Question: which of these 9 films that contain silicon reaches an ionisation energy of 3.279 eV, within 0.100 eV? I answer it by calculating candidates one by one with PBE in VASP. The table below shows the mean nearest-neighbour distance for every candidate, taken from earlier calculations.

```
candidate	crystal structure	film	mean nearest-neighbour distance (Å)
LaTaSi2O8(100)	I-4m2	10.4 Å	1.7405
TiSiC2(10-10)	P6_3mc	5.5 Å	1.8616
MgSiN2(010)	Pna2_1	9.7 Å	1.7994
CeFeSi(100)	P4/nmm	4.0 Å	2.1909
HfTiSi2C4(11-20)	P3m1	6.5 Å	1.8943
Si3GeO8(010)	Immm	9.1 Å	1.7606
Si2CN4(100)	Aea2	13.8 Å	1.4903
NaLiSi4N6(110)	–	9 Å, Na at the surface	1.7869
Si3SnC4(11-20)	R3m	6.4 Å	1.8603
```

Among films that contain silicon, a larger mean nearest-neighbour distance has mostly gone with a lower ionisation energy in earlier results, and this guides my choice.

The first candidate is LaTaSi2O8(100). Its ionisation energy is 6.925 eV. The result is above the target. Next I try CeFeSi(100), whose mean nearest-neighbour distance is larger (2.1909 Å), and obtain 3.220 eV. This crystal is the answer, and I need no further candidates.